Using PBEsol in ABINIT, I search for the pressure that gives YNbO4 (P-4m2) a density of 6.141 g/cm³, with a tolerance of 0.020 g/cm³. Calculations can be run at 0, 3, 6 and 12 GPa, but not at values in between or beyond these.

My first run is at 0 GPa and gives 6.046 g/cm³. So far the result has been too low. Pressure raises the density, which is why I chose 6 GPa for the next run. The result was 6.239 g/cm³. From the last two runs, a linear estimate gives roughly 3.0 GPa. I use 3 GPa, as close as the settings allow, and get 6.146 g/cm³. With that, the target is met and no further runs are needed.

For reference, here are all the runs from this workflow in the order in which they were carried out.

\begin{tabular}{lr}
\hline
pressure (GPa) & density (g/cm³) \\
\hline
0 & 6.046 \\
6 & 6.239 \\
3 & 6.146 \\
\hline
\end{tabular}